The target is a density of 6.378 g/cm³ for TaReMo2S8 (Pmm2), within 0.010 g/cm³. I varied the biaxial strain in the (010) plane and calculated each setting with r2SCAN+D3(BJ) in VASP. The settings available to me are -1.5, -1, -0.5 and 0 %, and nothing in between.

At 0 %, the first result is 6.292 g/cm³. Right now the value is too low. Since stretching a crystal usually lowers its density, I moved to -1 %. The value there is 6.412 g/cm³. A linear estimate through the last two runs points to about -0.72 %. -0.5 % is the nearest setting available, and it gives 6.352 g/cm³. So there is no setting that works. 6.378 g/cm³ lies between what -1 % and -0.5 % give, and they are adjacent. Both results are outside the tolerance. Of the two, -0.5 % is closer at 6.352 g/cm³. A straight-line estimate gives about -0.72 % for the target.